The question here is which biaxial strain in its plane gives BiTeI (single layer) a mean nearest-neighbour distance of 3.139 Å, within 0.001 Å. We calculate the mean nearest-neighbour distance with PBE, using VASP. We can only run the calculations at -0.75, 0, +0.75 and +1.5 %.

We start at 0 % and obtain 3.143 Å. So far the result is too high. We know that stretching a crystal usually moves its atoms apart. This points to -0.75 %, which yields 3.137 Å. Settings -0.75 % and 0 % sit next to each other, and their results enclose 3.139 Å. Neither one is close enough, so the search ends without a match. The nearest result comes from -0.75 % (3.137 Å). Interpolating linearly between them gives about -0.50 %.